**MnSiN2 (Pna2_1): finding the biaxial strain in the (010) plane that gives a chosen in-plane stress**

At what biaxial strain in the (010) plane does the in-plane stress of MnSiN2 (Pna2_1) reach −1.4 GPa, within 0.3 GPa? Calculations with PET-OMat-S in UPET answer this question. Only the settings -1, -0.5, +0.5 and +1 % can be computed.

The search starts at −1 %, where the value is −2.7 GPa. The value so far is too low. It is known that more stretching needs more tensile stress. The next setting is therefore −0.5 %, on the side this points to. It gives −1.4 GPa. This value is close enough to the target of −1.4 GPa. No further run is needed.